## Search over biaxial strain in the (001) plane for a chosen minimum direct gap of SiGeSnS6 (Cc)

Target: a minimum direct gap of 2.602 eV for SiGeSnS6 (Cc), within 0.004 eV. Calculations with LAK in VASP search over biaxial strain in the (001) plane. Structural relaxation used a different method, r2SCAN. Only the settings -3, -2, -1 and 0 % are available for runs.

At 0 %, the result is 2.632 eV.

The first run used the extreme setting and gave a value that is too high, so only settings on one side remain. The next is −1 %, which gives 2.604 eV. That is close enough to 2.602 eV, within tolerance, so no further run is made.